A target formation energy among crystals of space group C2/m that contain carbon

We search 15 crystals of space group C2/m that contain carbon for a formation energy of -0.561 eV/atom. The tolerance is 0.060 eV/atom. Candidates are calculated one at a time with SevenNet-0 in SevenNet.

The following table lists the mean nearest-neighbour distance of the candidates. All values come from earlier calculations.

| candidate | mean nearest-neighbour distance (Å) |
|---|---|
| SnCO4 | 1.5251 |
| Mo6C5 | 2.0979 |
| Ti4CN3 | 2.1237 |
| HfTa5C6 | 2.2412 |
| Zr4CN3 | 2.3060 |
| Ta5NbC6 | 2.2332 |
| SrZrC4 | 1.6882 |
| Ti5SnC6 | 2.1703 |
| Zr5C2N3 | 2.3153 |
| Hf4CN3 | 2.2642 |
| Zr6Al2CO | 2.4041 |
| ZrAlW2C4 | 2.1559 |
| SiGeC | 1.8213 |
| Zr4Hf2C3N3 | 2.3007 |
| Hf3CN2 | 2.2645 |

Among crystals of space group C2/m that contain carbon, a larger mean nearest-neighbour distance mostly goes with a lower formation energy. Earlier results show this. It guides which candidate to try next.

Starting with Hf3CN2, we obtain -1.578 eV/atom. The last result is too low. So the next candidate has a smaller mean nearest-neighbour distance: SiGeC, at 1.8213 Å. It gives 0.401 eV/atom. The linear estimate from the last two results is a mean nearest-neighbour distance of about 2.0367 Å. Among the remaining candidates, Mo6C5 is nearest, with 2.0979 Å. The result is -0.124 eV/atom. Too high. The next choice is Hf4CN3, whose mean nearest-neighbour distance is larger, at 2.2642 Å. Its result is -1.636 eV/atom. Linear estimate from the last two results: mean nearest-neighbour distance about 2.1460 Å. Closest remaining candidate ZrAlW2C4 (2.1559 Å) gives -0.171 eV/atom. Drawing a straight line through the last two results gives about 2.1847 Å for the mean nearest-neighbour distance. Of those left, Ti5SnC6 (2.1703 Å) is nearest: -0.526 eV/atom. That crystal meets the target of -0.561 eV/atom. The search ends after six runs.